# A target minimum direct gap: choosing among films with (110) faces that contain oxygen

Suppose we need a minimum direct gap of 0.4 eV, within 0.1 eV, and have 14 films with (110) faces that contain oxygen to choose from. Using PBEsol in VASP 6.6.1, we calculate the minimum direct gap of one candidate after another.

Here is the mean nearest-neighbour distance of each candidate, as found in earlier calculations.

| candidate | crystal structure | film | mean nearest-neighbour distance (Å) |
|---|---|---|---|
| MgZn2O3(110) | – | 9 Å, Mg at the surface | 2.031 |
| LuNbO4(110) | I4_1/amd | 7.6 Å | 1.906 |
| ZnBe3O4(110) | Amm2 | 6.4 Å | 1.605 |
| Zr3Sn2O10(110) | – | 7 Å, Sn at the surface | 2.005 |
| CdO(110) | zinc blende | 5.4 Å | 2.114 |
| Zn3Se2O(110) | – | 12 Å, O at the surface | 2.207 |
| BaWO4(110) | I4_1/amd | 11.3 Å | 1.931 |
| Sc2Si2O7(110) | C2/m | 5.1 Å | 1.709 |
| ZrO2(110) | I4_1/amd | 7.1 Å | 1.995 |
| Y2Si2O7(110) | C2/m | 5.4 Å | 1.736 |
| NbBO4(110) | I4_1/amd | 6.6 Å | 1.573 |
| ZnO(110) | zinc blende | 6.4 Å | 1.903 |
| LaSO(110) | Cmce | 10.7 Å | 2.209 |
| LiInO2(110) | I4_1/amd | 4.6 Å | 2.023 |

Earlier results show a rule for films with (110) faces that contain oxygen: if the mean nearest-neighbour distance is larger, the minimum direct gap is mostly smaller. The choice follows this rule.

The first candidate is MgZn2O3(110), with a minimum direct gap of 0.8 eV. The result is above the target, so we move to a larger mean nearest-neighbour distance. The crystal CdO(110), at 2.114 Å, gives 0.8 eV. To come down, we choose Zn3Se2O(110), whose mean nearest-neighbour distance is larger, at 2.207 Å. Its result is 0.4 eV. That matches 0.4 eV closely enough, and we have found our crystal.